For ZnAl4Ag2Pd (Amm2), the biaxial strain in the (010) plane is varied until the strain normal to the plane is within 0.2 % of 3.1 %. The runs use PBEsol in GPAW 26.7.0. No runs can be made at settings other than -1.6, -0.8, +0.8 and +1.6 %.

Starting at +1.6 %, the result is −1.8 %. The last result is too low. Given that a crystal that is stretched in a plane usually gets thinner across it, the search moves to +0.8 %. This setting yields −0.9 %. Since the last step fell short of the target, the next setting is −0.8 %. The result is 1.8 %. Fitting a straight line to the last two results puts the target near −1.57 %. The run is made at −1.6 %, the nearest available setting, giving 3.1 %. This run is within the tolerance. No further settings are tried.